# Tuning the density of HgSe (wurtzite) by share of Se replaced by S

The task is to locate the share of Se replaced by S for which the density of HgSe (wurtzite) equals 7.80 g/cm³, with a tolerance of 0.02 g/cm³. All runs use LDA in CP2K. Runs can be carried out at 0, 25, 50, 75 and 100 %, and at no other settings.

For the first run, at 75 %, the value obtained is 7.93 g/cm³.

With the result above the target and no direction yet known, a second run at 50 % is needed. It gives 8.05 g/cm³.

Because the last change led away from the target, the next setting, 100 %, lies on the other side. It gives 7.79 g/cm³.

With 7.79 g/cm³ at 100 %, the target of 7.80 g/cm³ is met, and three runs were needed.

By interpolation between the runs, the value of exactly 7.80 g/cm³ corresponds to about 98.2 %.